**The search for a given minimum direct gap among films with (110) faces**

Calculations with r2SCAN in the unnamed code are used to find, among 13 films with (110) faces, a crystal with a minimum direct gap of 4.710 eV, within 0.200 eV. The candidates are treated one at a time.

Previous calculations have established the mean nearest-neighbour distance of each candidate. The table below presents these values.

| candidate | crystal structure | film | mean nearest-neighbour distance (Å) |
|---|---|---|---|
| MgSiP2(110) | I-42d | 12.2 Å | 2.292 |
| BN(110) | zinc blende | 7.6 Å | 1.510 |
| CdSe(110) | rock salt | 8.0 Å | 2.662 |
| SnSeS(110) | Imma | 5.4 Å | 2.521 |
| LiCl(110) | rock salt | 14.3 Å | 2.452 |
| LuVO4(110) | I4_1/amd | 7.5 Å | 1.793 |
| BaSrBiCl(110) | P4/mmm | 6.6 Å | 3.252 |
| HfTiNi2Sn2(110) | Pmn2_1 | 3.8 Å | 2.391 |
| AgGaS2(110) | I-42d | 10.0 Å | 2.307 |
| ThSiO4(110) | I4_1/amd | 10.1 Å | 1.753 |
| MgZn4O5(110) | I4/mmm | 6.4 Å | 2.109 |
| NbN(110) | I4_1md | 17.5 Å | 2.180 |
| SiS2(110) | I-42d | 13.6 Å | 2.096 |

As earlier results for films with (110) faces show, those with a larger mean nearest-neighbour distance mostly have a smaller minimum direct gap, and this relationship informs the order in which candidates are examined.

Starting with SnSeS(110), the calculated minimum direct gap is 1.349 eV. This value is too low, so a crystal with a smaller mean nearest-neighbour distance is considered next: ThSiO4(110), whose mean nearest-neighbour distance is 1.753 Å. It gives 4.739 eV. The result matches the target of 4.710 eV within the tolerance, so this crystal is identified as the one sought.